## The lattice parameter a of Si (diamond) as a function of share of Si replaced by Ge, with a search for a target value

At which share of Si replaced by Ge does the lattice parameter a of Si (diamond) reach 5.646 Å, within 0.010 Å? I answer this with PBEsol calculations in the unnamed plane-wave code. The available settings are 0, 25, 50, 87.5 and 100 %, and I have no runs between them.

My first run is at 25 % and yields 5.485 Å.

The result lies below the target, but the direction is not yet clear from one run, so I try 87.5 %. That gives 5.640 Å.

This falls within the tolerance, so I ended the search.